Among 11 crystals of three elements, we seek one with a band gap of 3.01 eV, allowing a deviation of 0.20 eV. Each candidate is calculated separately with HSE03, using VASP. The crystal structures used here had already been relaxed with r2SCAN before these calculations were run. Before any calculation of the target property, the mean atomic mass of every candidate was already available, as listed below.

| candidate | mean atomic mass (u) |
|---|---|
| K2SnI6 (P4/mnc) | 106.48 |
| GaInSe3 (P6_3/mmc) | 84.29 |
| GaAlAs2 (P-4m2) | 61.64 |
| In2SbAs (P-4m2) | 106.58 |
| TaAgO3 (R-3c) | 67.36 |
| HfGeO4 (P321) | 52.52 |
| Zn6Sb3As (R-3m) | 83.25 |
| Ge2SnO6 (C2/c) | 40.00 |
| ScGaN2 (P3m1) | 35.67 |
| Cu2PbO2 (C2/c) | 73.26 |
| Ba3WO6 (R-3) | 69.18 |

Among crystals of three elements, earlier results indicate that a higher mean atomic mass mostly goes with a smaller band gap, so the search was steered by the mean atomic mass of each candidate.

Calculating Ge2SnO6 first yields a band gap of 3.89 eV.

To bring the value down, the search turns to HfGeO4, which has a higher mean atomic mass of 52.52 u. Its result is 5.43 eV.

With HfGeO4, the result moved the wrong way despite the rule of thumb, so other factors besides the mean atomic mass play a part. The search is continued. Since the value lies above the target, the search moves to a higher mean atomic mass and takes Zn6Sb3As (83.25 u), which yields 0.00 eV.

Drawing a straight line through the two most recent results places the target near a mean atomic mass of 66.22 u. The nearest remaining candidate is TaAgO3 (67.36 u), which yields 3.06 eV.

That result matches the target of 3.01 eV, so this crystal is the one that was sought.